## Finding a given effective electron mass within crystals that contain cadmium

This search looks for an effective electron mass of 0.100 mₑ, within 0.010 mₑ, among 13 crystals that contain cadmium, calculating one candidate at a time with LAK in VASP. All calculations use structures previously relaxed with r2SCAN. The table lists the minimum direct gap for each candidate, taken from earlier calculations.

| candidate | structure | minimum direct gap (eV) |
|---|---|---|
| Zn2CdSe3 | Cmc2_1 | 1.99 |
| Zn2Cd3HgS6 | Cm | 1.69 |
| Zn4CdO5 | I-4m2 | 0.91 |
| AlInCdTe4 | I-4 | 2.02 |
| NaCdBO3 | C2/c | 2.82 |
| Cd7HgSe8 | P3m1 | 0.89 |
| MgCd7Se8 | P3m1 | 1.56 |
| Zn2CdWO6 | Imm2 | 1.68 |
| Ga2CdO4 | spinel | 2.65 |
| AlTlCdTe4 | I-4 | 0.98 |
| ScAlCdTe4 | I-4 | 1.94 |
| TiCd2SnO6 | R3 | 3.17 |
| Cd8Te7Se | Pmm2 | 1.22 |

Within crystals that contain cadmium, earlier results indicate that the effective electron mass is mostly larger where the minimum direct gap is larger. This guides which candidate comes next.

Candidate one is ScAlCdTe4, at 0.457 mₑ.

Above the target. Next is Cd7HgSe8, whose minimum direct gap is smaller at 0.89 eV, giving 0.103 mₑ.

This is the crystal the search was looking for.